Among 9 crystals that contain calcium, one with an isotopically pure lattice thermal conductivity at 300 K of 5.80 W/(m K) is sought. The tolerance is 0.40 W/(m K). Candidates are calculated one after the other with PBEsol in VASP 6.6.1. Earlier calculations give the Debye temperature of each candidate. The table lists them.

```
candidate	elastic Debye temperature (K)
Ca2MgS3 (P-3m1)	478.04
Ca2MgTe3 (P-3m1)	253.73
Ca2MgSe3 (P-3m1)	340.43
SrCaS2 (P4/mmm)	385.99
CaMg2AsP (P3m1)	436.44
CaAlPO (P6_3mc)	531.72
Ca3PCl3 (Pm-3m)	388.29
Ca2PBr (R-3m)	310.79
BaCaLi2Bi2 (P-3m1)	227.47
```

The candidates are crystals that contain calcium. For such crystals that contain calcium, earlier results link a higher Debye temperature with a higher isotopically pure lattice thermal conductivity at 300 K in most cases. The choice relies on this link.

The search starts with Ca2MgS3. The result is 11.08 W/(m K). The result is above the target. So a crystal with a lower Debye temperature comes next: Ca2MgSe3, at 340.43 K. It yields 6.73 W/(m K). A linear estimate from the last two results points to a Debye temperature near 311.01 K. The closest candidate left is Ca2PBr, with 310.79 K. Its result is 2.23 W/(m K). After three runs, the search stops. The wanted crystal should have a Debye temperature from 310.79 K to 340.43 K. That follows from the results and the rule used so far. No candidate left to try lies in this interval. The closest result is that of Ca2MgSe3, with 6.73 W/(m K).